Among 14 crystals with the antifluorite structure, the search looks for a maximum zone-centre phonon frequency without LO shift of 410.82 cm⁻¹, allowing 10.00 cm⁻¹. Each candidate is calculated separately with PET-OMat-S in UPET. Known values of the volume per atom, from previous calculations, for all candidates:

```
candidate  volume per atom (Å³)
Cd2Pb                     30.72
Al2Ir                     17.09
Al2Cu                     16.02
In2Pt                     22.54
Ta2Ni                     17.48
Ga2Pt                     18.18
Mg2Si                     21.50
In2Sn                     32.13
Al2Ni                     15.24
Cu2Ru                     15.63
Co2Si                     12.25
Al2Pt                     17.63
Hg2Pt                     23.16
Ru2P                      14.18
```

The choice of the next candidate follows a trend from earlier results for crystals with the antifluorite structure: where the volume per atom is larger, the maximum zone-centre phonon frequency without LO shift is mostly lower.

Run 1: Cu2Ru, with a maximum zone-centre phonon frequency without LO shift of 209.83 cm⁻¹. This is too low, so the next candidate has a smaller volume per atom: Co2Si, with 12.25 Å³. It gives 415.94 cm⁻¹. The crystal meets the criterion, so no further candidate is needed. Total: two runs.